We calculate the volume per atom of 10 crystals that contain molybdenum one after another, with rev-vdW-DF2 in VASP, until one lands within 0.60 Å³ of 19.15 Å³. The following list shows the mean atomic mass, known for all candidates.

| candidate | mean atomic mass (u) |
|---|---|
| Mo2SeS3 (Cm) | 61 |
| MoPbSe4 (P3m1) | 103 |
| CdWMoO6 (P-42_1m) | 54 |
| WMo6C7 (P-6m2) | 60 |
| W3MoTe4Se4 (P3m1) | 123 |
| TaMo3Te7Se (P3m1) | 120 |
| ReMo3Te3S5 (Pm) | 85 |
| MoTeSe (Pm) | 101 |
| MoSnTe3S (P3m1) | 105 |
| MoSn3Te4Se4 (P3m1) | 107 |

Earlier results on crystals that contain molybdenum guide the selection. Where the mean atomic mass is higher, the volume per atom is mostly larger as well.

We start with WMo6C7. Its volume per atom comes out as 10.33 Å³. That is too low, so the next candidate has a higher mean atomic mass: MoPbSe4, at 103 u. It gives 23.47 Å³. A straight line through the last two results puts the target at a mean atomic mass of about 89 u. Of the remaining candidates, ReMo3Te3S5 comes closest (85 u) and gives 20.60 Å³. Since the value is too high, we choose Mo2SeS3 (Cm), whose mean atomic mass is lower at 61 u. Its result is 18.48 Å³. No candidate is left to try in the range that matters. The rule guiding the search, together with the results so far, puts the mean atomic mass of the wanted crystal between 61 u and 85 u. The closest value so far is 18.48 Å³, for Mo2SeS3 (Cm). The search ends here.